# Search among crystals of space group P4/nmm for a crystal with a set basal-plane product of resistivity and mean free path

Among 12 crystals of space group P4/nmm, a crystal with a basal-plane product of resistivity and mean free path of 6.30 ×10⁻¹⁶ Ω m², within 0.20 ×10⁻¹⁶ Ω m², is sought. Candidates are calculated one after the other with PBE in VASP 6.6.1.

Earlier calculations provide the volume per atom of every candidate, as shown below.

| candidate | volume per atom (Å³) |
|---|---|
| NiPt | 13.4 |
| IrRu | 14.1 |
| HfCd | 21.8 |
| FeS | 15.5 |
| SnPb | 30.0 |
| PdSiGe | 16.8 |
| InSn | 28.1 |
| CuPt | 13.8 |
| NiPd | 13.2 |
| PtRh | 14.8 |
| TiPdGe | 16.3 |
| WMo | 16.0 |

The selection is guided by a trend seen in earlier results for crystals of space group P4/nmm: where the volume per atom is larger, the basal-plane product of resistivity and mean free path is mostly larger as well.

A first calculation was made for PdSiGe, giving 8.44 ×10⁻¹⁶ Ω m². That is too high, so the next candidate should have a smaller volume per atom: NiPd, with a volume per atom of 13.2 Å³. It gives 6.42 ×10⁻¹⁶ Ω m². With this result, the crystal sought is identified, and the search is stopped.